Matching a wanted ionisation energy across films with (100) faces

This workflow searches 14 films with (100) faces for one whose ionisation energy equals 5.88 eV to within 0.09 eV, calculating candidates one after another with PBEsol in GPAW 26.7.0. The geometries entering the workflow had already been relaxed using r2SCAN, not the method of the property calculations. The following table gives the band gap of the candidates, taken from calculations made earlier.

```
candidate       crystal structure             film  band gap (eV)
Si2Sn(100)                  I-4m2  6.1 Å, H-capped          0.997
ZrHfTi2O8(100)               Imm2           10.1 Å          1.768
Cd3TeSeS(100)                Imm2            8.7 Å          1.201
PbHBrO(100)                  Pnma            3.6 Å          2.643
Cd3Se2S(100)                 Imm2            6.5 Å          1.588
Li2GeO3(100)               Cmc2_1            9.7 Å          3.852
Mg5Te3Se2(100)               C2/m            4.6 Å          1.258
InHO2(100)                 Pmn2_1           10.0 Å          1.647
SnSiO4(100)               P-42_1m            9.1 Å          1.874
Ga2O3(100)                   C2/m            6.0 Å          2.159
CdSeO4(100)                Pmn2_1            9.9 Å          2.098
CaSO4(100)                   Cmcm           10.5 Å          5.636
AlGa4P5(100)                 Imm2            7.8 Å          1.258
SiO2(100)                  rutile            8.4 Å          4.680
```

For films with (100) faces, a larger band gap has mostly been found together with a higher ionisation energy in earlier results. The search uses this to decide which candidate to calculate next.

Beginning with Mg5Te3Se2(100), the workflow obtains an ionisation energy of 5.42 eV. This is too low, so the next candidate should have a larger band gap. The choice is SnSiO4(100), whose band gap is 1.874 eV, and it gives 7.15 eV. With the last result too high, Cd3Se2S(100) is chosen next for its smaller band gap of 1.588 eV. Its calculation gives 5.75 eV. Drawing a straight line through the two most recent results places the target near a band gap of 1.615 eV. The nearest remaining crystal is InHO2(100), at 1.647 eV, which yields 6.49 eV. After four runs, the workflow stops without a crystal that meets the target of 5.88 eV. The results and the search rule both point to a band gap between 1.588 eV and 1.647 eV, but no candidate left untried lies there. Of the crystals computed, Cd3Se2S(100) came nearest, with 5.75 eV.